Here is the question. Which of these 11 iodine-doped crystals has a substitution energy of 0.8 eV, within 0.1 eV? We calculate the substitution energy one candidate at a time, with MACE-MPA-0+D3(BJ) in MACE 0.3.16.

We start from what earlier calculations give us. That is the change in volume per atom of every candidate, listed below.

| candidate | crystal structure | defect | change in volume (%) |
|---|---|---|---|
| SnSe2 | CdI2 type | I-doped, cell of 27 atoms | 3.46 |
| HfS2 | CdI2 type | I-doped, −3% biaxial strain in the (0001) plane, cell of 27 atoms | 3.30 |
| W3MoTe2Se6 | Pmm2 | I-doped, cell of 24 atoms | 0.84 |
| WTeS | P-6m2 | I-doped, cell of 24 atoms | 1.65 |
| Bi2Te2S | R-3m | I-doped, cell of 35 atoms | 0.84 |
| CuBS2 | I-42d | I-doped, cell of 32 atoms | 3.56 |
| Ga3InTeSe3 | P3m1 | I-doped, cell of 32 atoms | -0.22 |
| ZnTe | wurtzite | I-doped, cell of 36 atoms | 0.05 |
| MoS2 | R3m | I-doped, cell of 48 atoms | 2.98 |
| Ga4TeSe3 | P3m1 | I-doped, +2.4% biaxial strain in the (0001) plane, cell of 32 atoms | 0.32 |
| WSeS | P-3m1 | I-doped, cell of 24 atoms | 2.80 |

Here is a rule of thumb for iodine-doped crystals. When the change in volume per atom is larger, the substitution energy is mostly higher, too. Earlier results support this, and we use it to choose.

1. First up is I-doped CuBS2, which gives 2.2 eV.
2. The result is too high, so the next change in volume per atom should be smaller. I-doped W3MoTe2Se6 has 0.84 %. It gives 0.1 eV.
3. Draw a straight line through the last two results. It puts the target at a change in volume per atom of about 1.75 %. Of the crystals left, I-doped WTeS comes nearest, at 1.65 %. It gives 0.3 eV.
4. That is too low. So we want a crystal whose change in volume per atom is larger. We take I-doped WSeS, with a change in volume per atom of 2.80 %. It gives 1.0 eV.

Start with the rule that guided the search. Combined with our results, it says the change in volume per atom should lie between 1.65 % and 2.80 %. Then compare that with the candidates still untried. There is no overlap. The nearest we came was 1.0 eV, for I-doped WSeS. So we stop here without finding the crystal we wanted.